Biaxial strain in the (0001) plane and the minimum direct gap of MoSn2 (P6_222)

At which biaxial strain in the (0001) plane does the minimum direct gap of MoSn2 (P6_222) reach 0.311 eV, within 0.007 eV? Calculations with PBE in FLEUR answer this. The geometries come from an earlier relaxation with PBEsol. The available settings are -1.6, -0.8, 0, +0.8 and +1.6 %. No others can be used.

The first run, at 0 %, gives 0.352 eV. The result exceeds the target. We need a second point to find the direction. At −1.6 % we get 0.405 eV. The last two runs define a straight line. It meets the target near +1.24 %. The nearest setting we can use is +1.6 %, which gives 0.273 eV. A straight line through the last two runs reaches the target at about +0.68 %. The nearest available setting is +0.8 %. It gives 0.309 eV. This matches the target within the tolerance, so the search ends after four runs.